At what biaxial strain in the (100) plane does the mean nearest-neighbour distance of Ti2N (I4_1/amd) come to 2.0453 Å, within 0.0020 Å? To find out, we ran PET-MAD-S 1.6 calculations in UPET at several settings. Because runs can only be done at -2, -1, 0, +1 and +2 %, the question has to be settled at one of these settings.

Starting from 0 %, the result is 2.0350 Å. Our current value is too low. Physics points the way here: stretching a crystal usually moves its atoms apart. Following that, we moved to +1 % and obtained 2.0442 Å. This meets the tolerance, and the search is finished.